# On the biaxial strain in the (001) plane required for a given volume per atom of Li4NbCu3O8 (C2/m)

The task is to find the biaxial strain in the (001) plane at which the volume per atom of Li4NbCu3O8 (C2/m) reaches 9.63 Å³, within 0.03 Å³. This is answered by calculations with PBEsol in the unnamed plane-wave code. Runs are possible at 0, +1.5, +3 and +4.5 %, and at no intermediate or other setting.

A first run is made at 0 %. It gives 9.42 Å³.

The result so far is too low, and since stretching a crystal usually gives it more volume, the setting +1.5 % is the appropriate next step. It gives 9.62 Å³. The result agrees with the target of 9.63 Å³ within the tolerance, so the search is complete after two runs.